Matching a target formation energy within a set of crystals that contain magnesium

We have 15 crystals that contain magnesium. We want one whose formation energy is −2.12 eV/atom, give or take 0.10 eV/atom. The formation energy comes from PBE calculations in VASP 6.6.1, one crystal after another.

We already know the mean nearest-neighbour distance of every candidate from earlier calculations. Here they are.

```
candidate          mean nearest-neighbour distance (Å)
MgHfIn6O12 (C2)                                 2.0631
Mg2CdO3 (Immm)                                  2.1340
MgNb2O6 (P-42_1m)                               1.9346
MgTi2O4 (I4/mmm)                                1.8292
Ca2MgMoO6 (I4/m)                                2.0379
Mg2ZrO4 (spinel)                                2.0261
MgHfTa2O8 (P2)                                  1.9698
KLaMgWO6 (F-43m)                                2.1203
MgScAg2 (Heusler)                               2.9286
LiMg (WC type)                                  3.1056
MgGeO3 (I4/mcm)                                 1.9535
MgZnFeNi (Pmm2)                                 2.6113
MgZn2SbP (P4mm)                                 2.6770
Mg2Zn2CdCuO6 (Cm)                               2.0035
Mg3Zn3P4 (P-43m)                                2.5175
```

Among crystals that contain magnesium, earlier results link mean nearest-neighbour distance and formation energy: those with a larger mean nearest-neighbour distance mostly have a higher formation energy. This helps us pick.

We calculate MgHfIn6O12 first. It gives −1.81 eV/atom. This is too high. So the next crystal should have a smaller mean nearest-neighbour distance. We take MgGeO3, with mean nearest-neighbour distance 1.9535 Å. It gives −1.85 eV/atom. Above the target. Next candidate: MgTi2O4, with a smaller mean nearest-neighbour distance of 1.8292 Å. Result: −2.21 eV/atom. So the search ends with this crystal, close enough to −2.12 eV/atom.